### Screening crystals of space group R-3m that contain nitrogen for a target density

This search covers 11 crystals of space group R-3m that contain nitrogen. The target is a density of 5.58 g/cm³, within 0.20 g/cm³. optB88-vdW calculations in CP2K are run for one candidate at a time. For every candidate, the mean atomic mass is known in advance. It is listed below.

| candidate | mean atomic mass (u) |
|---|---|
| HfTi3N4 | 47.3 |
| ZrTiN2 | 41.8 |
| ZrRuN2 | 55.1 |
| ScAlN2 | 25.0 |
| ZrGeN2 | 48.0 |
| ZrWN2 | 75.8 |
| ZrTi3N4 | 36.4 |
| ScGaN2 | 35.7 |
| ScInN2 | 46.9 |
| GeSnN2 | 54.8 |
| Sr2N | 63.1 |

Within crystals of space group R-3m that contain nitrogen, the mean atomic masses and densities from earlier results mostly rise together. A higher mean atomic mass thus points to a higher density. This guides which candidate is tried next.

The first candidate is ZrGeN2. Its density comes out as 5.97 g/cm³.

The value is above the target. The next candidate needs a lower mean atomic mass. ScInN2 has 46.9 u and gives 6.33 g/cm³.

Contrary to expectation, ScInN2 moved the result away from the target. The mean atomic mass is only a rough guide. With the value above the target, a candidate with a lower mean atomic mass is needed, and ZrTi3N4 (36.4 u) gives 5.88 g/cm³.

A straight line through the last two results puts the target at a mean atomic mass of about 29.4 u. Of the crystals left, ScAlN2 comes nearest with 25.0 u, and it gives 4.18 g/cm³.

From a linear estimate through the last two points, the target lies at a mean atomic mass of about 34.4 u. ScGaN2, at 35.7 u, comes closest and returns 5.56 g/cm³.

The tolerance is met by this crystal. The search took five runs in total.